Search over share of I replaced by Cl for a target effective hole mass in Cs2TeI6 (Fm-3m)

At which share of I replaced by Cl does the effective hole mass of Cs2TeI6 (Fm-3m) come to 1.553 mₑ, to within 0.060 mₑ? Calculations with r2SCAN in VASP 6.6.1 are used to answer this. Calculations are available only at the following settings: 33.3, 50, 83.3 and 100 %.

The initial setting is 33.3 %, and the corresponding result is 1.026 mₑ. At the extreme setting used first, the value was too low. This leaves only the settings on one side to be tried. The run at 83.3 % gives 1.571 mₑ. The search concludes after two runs: at 83.3 % the 1.553 mₑ target is met, with 1.571 mₑ.